We determine the shear strain between [11-20] and [1-100] at which the mean nearest-neighbour distance of WMo3N4 (P-6m2) reaches 2.1610 Å within 0.0005 Å, using PBE calculations in SIESTA. Calculations are available only at the following settings: 0, +1.12, +2.25 and +3.38 %.

Starting at 0 %, the calculation returns 2.1645 Å. An extreme setting was tried first. Its result was too high, which leaves only the settings on one side of it. Of these, +2.25 % is run next and gives 2.1572 Å. From a straight line through the last two runs, the target lies at about +1.1 %. The run at +1.12 %, the closest available setting, gives 2.1608 Å. As this is within tolerance of the target value, no further runs are needed.